Candidate by candidate, r2SCAN calculations in VASP test 8 crystals of space group P3m1 that contain ruthenium for a density of states near the Fermi level within 0.020 states/eV per atom of 1.008 states/eV per atom. We take the structures as relaxed with PBEsol and do not relax them again. The mean atomic mass of every candidate is already known, as the table below lists.

```
candidate,mean atomic mass (u)
Al6CoNiRu,42.3
CoPtRuSi6,58.2
NiRu2SiGe2,72.4
Ir3Ru7,128.4
Al4Ni3Cu2Ru,51.2
Co3Rh3Ru2,86.0
NiPd2RuSi2,71.5
CoNi2Ru,69.3
```

Among crystals of space group P3m1 that contain ruthenium, a higher mean atomic mass mostly goes with a higher density of states near the Fermi level, according to earlier results. The search uses this to pick its next candidate. NiRu2SiGe2 goes first, with a density of states near the Fermi level of 0.927 states/eV per atom. That is too low, so we pick a crystal with a higher mean atomic mass: Co3Rh3Ru2, with 86.0 u. It gives 1.020 states/eV per atom. That matches the target of 1.008 states/eV per atom, and the search ends after two runs.